The question was at which biaxial strain in the (001) plane the density of GeSnN2 (Ima2) reaches 6.788 g/cm³, within 0.010 g/cm³. We answered it with r2SCAN calculations in GPAW 26.7.0. Runs were only possible at -2.25, -1.5, -0.75 and 0 %.

A first run was made at 0 % and gave 6.546 g/cm³. Because stretching a crystal usually lowers its density and the last result was too low, the next setting followed directly: -1.5 %. Its run gave 6.704 g/cm³. Drawing a straight line through the last two results put the target near -2.30 %. The closest setting we could use was -2.25 %. It gave 6.784 g/cm³. That result met the target of 6.788 g/cm³, and no further runs were made.

Below, the runs described so far are listed in the order they were carried out.

<table>
<tr><th>strain (%)</th><th>density (g/cm³)</th></tr>
<tr><td>0</td><td>6.546</td></tr>
<tr><td>-1.5</td><td>6.704</td></tr>
<tr><td>-2.25</td><td>6.784</td></tr>
</table>